Worked example: tuning the electron affinity of WTe2 (P6_3/mmc) through the number of layers

For WTe2 (P6_3/mmc), we look for the number of layers at which the electron affinity comes to 3.604 eV, allowing a deviation of 0.006 eV. Each run uses r2SCAN in VASP. Structural relaxation was not part of these runs: it had been done before with rev-vdW-DF2. Calculations are available only at the following settings: 1, 2, 3 and 4 layers.

To start, we try 3 layers, which gives 3.693 eV. The value is too high, but one result does not show the direction. A second run at 4 layers gives 3.729 eV. Wrong direction, then. A run at 2 layers, on the opposite side, gives 3.620 eV. Still short of the target, so we continue to 1 layer, which gives 3.601 eV. This is within the tolerance, so the search ends.